The question here is at which biaxial strain in the (001) plane the density of MgO (rock salt) comes to 3.46 g/cm³, to within 0.01 g/cm³. Calculations with rigid-ion Morse in LAMMPS 22 Jul 2025 are used to find it. Calculations can be run only at the settings -2.4, -1.2, 0, +1.2 and +2.4 %.

A first run at 0 % gives a value of 3.51 g/cm³.

We know that stretching a crystal usually lowers its density. With the current value too high, this points to +1.2 % as the next setting, and the run there gives 3.46 g/cm³.

The result is within the tolerance of the target value, so no further runs are needed. In total the search took two runs.